# A target maximum zone-centre phonon frequency without LO shift among crystals that contain lead

The aim of this search is to find which of 10 crystals that contain lead has a maximum zone-centre phonon frequency without LO shift of 350.6 cm⁻¹, within 20.0 cm⁻¹. The maximum zone-centre phonon frequency without LO shift is calculated with PBEsol in the unnamed code for one candidate at a time. The following table collects the bulk modulus of every candidate, taken from earlier calculations.

```
candidate              bulk modulus (GPa)
Si14SnPb (P-42m)                       82
MgPb2S3 (P-3m1)                        65
MgCdPb2P4 (I-4)                        55
SrSn2PbO6 (P4/mmm)                    160
BaSrHfPbO6 (P4_2/mmc)                 146
SnPb3Te2Se2 (R3m)                      49
HfTiPb2O6 (Fm-3m)                     184
CdPb2SeS2 (P-3m1)                      65
GePb4C3 (P-4m2)                        70
Ba3ZrPb2O9 (P-3m1)                    134
```

Earlier results for crystals that contain lead indicate that a higher bulk modulus mostly goes together with a higher maximum zone-centre phonon frequency without LO shift. The choice of candidates was based on this.

As a starting point, SrSn2PbO6 is calculated, giving a maximum zone-centre phonon frequency without LO shift of 737.6 cm⁻¹. The value exceeds the target, and the search therefore moves to a lower bulk modulus. For Si14SnPb, with a bulk modulus of 82 GPa, the result is 460.1 cm⁻¹. The last two results define a straight line that reaches the target at a bulk modulus of about 51 GPa. Of the candidates not yet calculated, SnPb3Te2Se2 (49 GPa) is closest, and its result is 143.5 cm⁻¹. By a linear estimate from the last two runs, the target lies at a bulk modulus of about 71 GPa. The calculation for the nearest remaining candidate, GePb4C3 with 70 GPa, gives 492.1 cm⁻¹. As this is above the target, the next candidate is MgCdPb2P4, whose bulk modulus of 55 GPa is lower. Its calculation yields 352.4 cm⁻¹. The result agrees with the target of 350.6 cm⁻¹ within the tolerance, and the search among the crystals ends here.